Goal: find a crystal among 13 crystals of space group R3 with a band gap of 2.6 eV ± 0.1 eV. Each candidate gets its own r2SCAN+rVV10 run in the unnamed plane-wave code. Here is the formation energy for each candidate, taken from earlier calculations.

\begin{tabular}{lr}
\hline
candidate & formation energy (eV/atom) \\
\hline
Mg4SiGeSn2O12 & -2.4887 \\
Zn4SiGeSn2O12 & -1.9223 \\
NiIClO8 & -0.2479 \\
Co3NiSi4 & -0.4994 \\
Cr2SiGeS6 & -0.8283 \\
Al3Co4Si & -0.3955 \\
YSc2AlO6 & -3.6837 \\
PdIClO8 & 0.0278 \\
ScFeBi2O6 & -2.0554 \\
Co3PdSi4 & -0.4048 \\
Co3PtSi4 & -0.4229 \\
Co3Si4Ge & 0.0959 \\
YIn3O6 & -2.3792 \\
\hline
\end{tabular}

Past results on crystals of space group R3 point one way. A higher formation energy usually comes with a smaller band gap, and that helps decide what to try.

Starting with Co3NiSi4, the calculated band gap is 0.0 eV. The result is below the target, so the next candidate should have a lower formation energy. YIn3O6 has -2.3792 eV/atom and comes out at 2.6 eV. That is the one. Finished after two runs.